We search 9 sulfur-doped crystals for a change in volume per atom of 2.45 %, within 0.20 %, calculating one candidate at a time with MACE-MPA-0 in MACE.

Values of the distance to the site's neighbours for all candidates were available from earlier calculations and are collected below.

| candidate | crystal structure | defect | mean distance to neighbours (Å) |
|---|---|---|---|
| YScGaN3 | P3m1 | S-doped, −3% biaxial strain in the (0001) plane, cell of 24 atoms | 2.436 |
| Zn2Cd2Te3Se | R3m | S-doped, cell of 32 atoms | 2.627 |
| ScN | zinc blende | S-doped, cell of 32 atoms | 2.451 |
| Si3Ge3N8 | Imm2 | S-doped, cell of 28 atoms | 2.193 |
| AlInAsP | R3m | S-doped, +3% biaxial strain in the (0001) plane, cell of 28 atoms | 2.634 |
| SrSiO3 | C2/c | S-doped, cell of 30 atoms | 2.044 |
| K2Mg2SbAs | C2/c | S-doped, cell of 24 atoms | 2.689 |
| Pd3PtTe4Se4 | P3m1 | S-doped, cell of 36 atoms | 2.494 |
| Ti4CN3 | P4/mmm | S-doped, cell of 32 atoms | 2.305 |

Among sulfur-doped crystals, a larger distance to the site's neighbours has mostly gone with a smaller change in volume per atom in earlier results, and the search uses this as a guide.

1. Starting with S-doped K2Mg2SbAs, the result is -0.14 %.
2. Below the target, the search moves to a smaller distance to the site's neighbours and takes S-doped ScN (2.451 Å). This gives 2.44 %.

This crystal satisfies the tolerance and is the one looked for, and the search concludes after two runs.